The question is at which strain along [1-100] under uniaxial stress the density of Re (hcp) reaches 20.496 g/cm³, to within 0.010 g/cm³. Calculations with UPET at the PET-OMat-S level are used to answer it. Calculations are, however, available only at -1.6, -0.8, 0, +0.8 and +1.6 %, so the answer must be drawn from these settings alone.

We begin at −0.8 %, which gives 20.621 g/cm³. Because stretching a crystal usually lowers its density, a value that is too high indicates which side of the range to explore. The next run, at +0.8 %, yields 20.503 g/cm³. With the target met to within the tolerance, nothing further is required.